Which of 9 crystals that contain nitrogen has a bulk modulus of 188 GPa within 7 GPa? To answer this, candidates were calculated one after another using GFN1-xTB as implemented in tblite 0.8.0. For reference, the values of volume per atom obtained in earlier calculations are summarised below for all candidates.

| candidate | structure | volume per atom (Å³) |
|---|---|---|
| Ga6As5N | P3m1 | 22.08 |
| Si5GeN8 | R-3m | 9.20 |
| B4PN3 | Pm-3m | 7.02 |
| Ti6CN5 | P2/m | 9.30 |
| Si5SnN8 | R-3m | 9.28 |
| ZrSi4GeN8 | Pm | 11.97 |
| Al6GaAs6N | Cm | 20.13 |
| In7As2P3N2 | Cm | 23.48 |
| AlB5As3N3 | Cm | 10.39 |

Among crystals that contain nitrogen, a larger volume per atom has in earlier results mostly gone with a lower bulk modulus. The selection of candidates was guided accordingly. For Al6GaAs6N, taken first, the result is 66 GPa. The result is under the target, so we moved to AlB5As3N3, a crystal with a smaller volume per atom (10.39 Å³). Its value is 176 GPa. Joining the last two points by a straight line suggests a volume per atom of roughly 9.33 Å³. We therefore calculated Ti6CN5 (9.30 Å³), the closest of those left, obtaining 241 GPa. The search ended without success. Judging from the values already computed and from the rule by which candidates were chosen, a suitable crystal would have its volume per atom in the range 9.30 Å³ to 10.39 Å³. No remaining candidate meets this condition. Of those calculated, AlB5As3N3 came closest, at 176 GPa.